**Search among crystals that contain magnesium for a target band gap**

The aim was to find which of 9 crystals that contain magnesium had a band gap of 4.525 eV, within 0.100 eV. The band gap was calculated for one candidate at a time with PBE+D3 in GPAW 26.7.0. Before these calculations, all structures were relaxed with PBEsol.

The following table lists the mean atomic mass of each candidate, which was known before any calculation.

| candidate | structure | mean atomic mass (u) |
|---|---|---|
| MgCdSe2 | Pmn2_1 | 73.7 |
| MgCd2S3 | Immm | 57.6 |
| Mg2ZnHgTe4 | Cm | 103.1 |
| CaMgO2 | R-3m | 24.1 |
| MgCdF4 | Cmmm | 35.5 |
| MgSe | zinc blende | 51.6 |
| MgZnCd2F8 | Immm | 38.9 |
| MgZn5O6 | R3 | 37.3 |
| MgGa2O4 | spinel | 32.5 |

In earlier results for crystals that contain magnesium, those with a higher mean atomic mass mostly had a smaller band gap, and this trend guided the search. Mg2ZnHgTe4 was taken as the first candidate. Its band gap was 1.025 eV. Being too low, this pointed to a crystal with a lower mean atomic mass. The choice was MgZnCd2F8, with 38.9 u, and it gave 3.490 eV. To raise the value, a lower mean atomic mass was needed. CaMgO2, with a mean atomic mass of 24.1 u, came next and gave 4.468 eV. This was the crystal that had been looked for, and the search ended after three runs.